Target: a lattice parameter c of 6.6083 Å for CaTl (CsCl type), within 0.0090 Å. Setting: share of Tl replaced by Cd. Method: PET-OMAD-S in UPET 0.3.1. Runs can be done only at 0, 33.3, 66.7 and 100 %, and at no other settings.

The first run, at 0 %, gives 6.6266 Å.

Run one used an extreme setting, and its value was too high. That leaves settings on one side only, and 33.3 % comes next, giving 6.5820 Å.

No setting hits the target. 0 % and 33.3 % are neighbouring settings whose results bracket 6.6083 Å, but neither is within tolerance. The closer one is 0 %, at 6.6266 Å, and a straight line between the two results crosses 6.6083 Å at about 14 %.